For Hf3TaNb2C6 (P-3m1), the biaxial strain in the (11-20) plane giving a mean nearest-neighbour distance of 2.277 Å, within 0.003 Å, was sought. The runs used PBE in GPAW. Runs were available for -2.4, -1.2, 0, +1.2 and +2.4 %, and only for these.

A first run was made at -1.2 %. It gave 2.238 Å. The result up to this point was too low, and stretching a crystal usually moves its atoms apart. The search accordingly moved to +1.2 %, where the value was 2.271 Å. The last step went the right way but not far enough, so +2.4 %, further on, was run next. It gave 2.278 Å. This lay close enough to 2.277 Å, and the search was ended after three runs.

The runs described above are listed below in the order in which they were carried out.

| strain (%) | mean nearest-neighbour distance (Å) |
|---|---|
| -1.2 | 2.238 |
| 1.2 | 2.271 |
| 2.4 | 2.278 |